**A target band gap among crystals that contain cadmium**

Which of these 12 crystals that contain cadmium has a band gap of 3.55 eV, within 0.09 eV? We calculate the band gap one candidate at a time with r2SCAN in GPAW 26.7.0. Before these calculations, the structures had been relaxed with PBEsol. Here is the mean atomic mass of every candidate, which we know beforehand.

| candidate | mean atomic mass (u) |
|---|---|
| Sc2ZnCd (Heusler) | 66.9 |
| Sc3CdAg2Sn3 (Amm2) | 91.0 |
| Cd6SeS5 (P-3m1) | 76.1 |
| CdSnS2 (P4/mmm) | 73.8 |
| ZnCdF4 (Cmmm) | 42.3 |
| Cd2Ge2Bi2AsP (C2) | 111.7 |
| CdSnS2 (R-3m) | 73.8 |
| Zn3CdO4 (Amm2) | 46.6 |
| Zn3CdSeS3 (P3m1) | 60.5 |
| CdGePbS4 (I-4) | 74.4 |
| BaSr2CdSiGe4 (Cm) | 82.6 |
| Zn2CdHgSe4 (P3m1) | 95.0 |

For crystals that contain cadmium, earlier results point to a pattern: when the mean atomic mass is higher, the band gap is mostly smaller. We choose candidates with that in mind. The first calculation, for Sc3CdAg2Sn3, gives a band gap of 0.00 eV. Below the target, so a lower mean atomic mass is next: ZnCdF4 with 42.3 u. Result: 3.61 eV. That is close enough to 3.55 eV. This crystal is the answer, and the search took two runs.